### A wanted change in volume per atom among point defects in crystals that contain mercury

Which of 8 point defects in crystals that contain mercury has a change in volume per atom of 0.411 %, within 0.100 %? Candidates are calculated one by one with r2SCAN in VASP. Below, the distance to the site's neighbours of each candidate, taken from earlier calculations.

```
candidate,crystal structure,defect,mean distance to neighbours (Å)
HgS,zinc blende,"Pb-doped, cell of 32 atoms",2.811
Hg2SeS,P3m1,"Br-doped, cell of 36 atoms",2.995
Cd3Hg2Te5,I-4m2,20% As,2.640
Cu2HgBr4,I-42m,"Cd-doped, cell of 35 atoms",2.637
Hg4Te3Se,P-43m,16.7% Sb,2.729
CsHgSb,P6_3/mmc,25% Sn,2.826
ZnHg4Se5,R3m,25% Ga,2.542
MgHgTeSe,P3m1,11.1% Al,2.587
```

The choice rests on earlier results for point defects in crystals that contain mercury. There, the change in volume per atom is mostly larger where the distance to the site's neighbours is larger.

First up: Hg4Te3Se with 16.7% Sb. Result: -0.750 %. Below target, so CsHgSb with 25% Sn is chosen for its larger distance to the site's neighbours of 2.826 Å. It yields 0.413 %. With this result, the crystal sought is identified.